Problem: find the biaxial strain in the (0001) plane at which the band gap of Zn2TeS (P3m1) reaches 0.26 eV within 0.01 eV. The band gap is calculated with PBE in GPAW. Only the settings -3, -2, -1 and 0 % can be computed.

Starting at −2 %, the result is 0.22 eV. Since the result lies below the target and one run fixes no direction, a further run is made at 0 %. It yields 0.28 eV.

A straight line through the two most recent runs puts the target at roughly −0.7 %. The next run uses −1 %, the closest possible setting, and yields 0.25 eV. The deviation from 0.26 eV is within the tolerance. The search is complete after three runs.